# Transverse strain of Si3GeO8 (C2) and the strain along [010] under uniaxial stress required for a given value

At what strain along [010] under uniaxial stress does the transverse strain of Si3GeO8 (C2) reach 0.277 %, within 0.050 %? Calculations with rigid-ion Morse in LAMMPS 22 Jul 2025 are used to answer this. The settings open to calculation are restricted to -1.6, -0.8, +0.8 and +1.6 %.

At +1.6 %, the starting point, the result is 0.424 %. At the extreme setting used first, the value was too high. This leaves only the settings on one side to be tried. The run at −0.8 % gives −0.106 %. A linear estimate from the last two results places the target near +0.93 %. The closest setting that can be used is +0.8 %, which yields 0.169 %. Settings +0.8 % and +1.6 %, which are neighbours, give results either side of 0.277 %, and neither lies within the tolerance, so no setting is found. The closest result is that of +0.8 %, namely 0.169 %. A straight-line estimate puts the target at about +1.14 %.